### Determination of the pressure that yields a target band gap in ZnO (wurtzite)

For ZnO (wurtzite), the pressure is sought that yields a band gap of 0.902 eV, with a tolerance of 0.007 eV. Answers are obtained from PBE calculations carried out with CP2K. The crystal structures entering these calculations had been optimized with PBEsol. Calculations could be carried out only at 0, 4, 8 and 12 GPa.

At 0 GPa, the first result is 0.808 eV. A result that is too low at the outermost setting leaves only one direction open. The subsequent run therefore used 8 GPa, for which the value was 0.886 eV.

Moving further in the same direction, a run at 12 GPa is performed, giving 0.920 eV. No available setting meets the target of 0.902 eV within the tolerance. The adjacent settings 8 GPa and 12 GPa bracket it, and the nearer result is that of 8 GPa, namely 0.886 eV. A straight line between the two results would reach the target near 9.9 GPa.